Among 8 ruthenium-doped crystals that contain iridium, one with a substitution energy of 0.334 eV (tolerance 0.010 eV) is sought. Candidates are calculated one after the other with r2SCAN in the unnamed code. Earlier calculations provide the distance to the site's neighbours for every candidate, as summarised below.

| candidate | crystal structure | defect | mean distance to neighbours (Å) |
|---|---|---|---|
| VIr3 | Cu3Au type | Ru-doped, cell of 32 atoms | 2.6827 |
| ThIr3B2 | P6/mmm | Ru-doped, cell of 36 atoms | 2.2578 |
| Ir5Sn7 | I4mm | Ru-doped, cell of 36 atoms | 2.7422 |
| PaIr3 | P4/mmm | Ru-doped, +2.4% biaxial strain in the (001) plane, cell of 32 atoms | 2.8866 |
| IrGe4 | P3_121 | Ru-doped, cell of 30 atoms | 2.5277 |
| ThGaIr | P-62m | Ru-doped, cell of 27 atoms | 2.9214 |
| BaIn9Ir2 | P6/mmm | Ru-doped, cell of 24 atoms | 2.7786 |
| Ir3W | P6_3/mmc | Ru-doped, cell of 24 atoms | 2.7226 |

In earlier results for ruthenium-doped crystals that contain iridium, crystals with a larger distance to the site's neighbours were mostly found to have a higher substitution energy. This is taken into account when selecting the next candidate.

The first candidate is Ru-doped PaIr3, and its substitution energy comes out as 0.536 eV. This is too high, so a crystal with a smaller distance to the site's neighbours is next: Ru-doped Ir3W, whose distance to the site's neighbours is 2.7226 Å. It gives -0.056 eV. A straight line through the last two results places the target at a distance to the site's neighbours of about 2.8306 Å. The closest remaining candidate is Ru-doped BaIn9Ir2 (2.7786 Å), which gives 0.330 eV. This crystal is the one sought, and the search ends with three runs in total.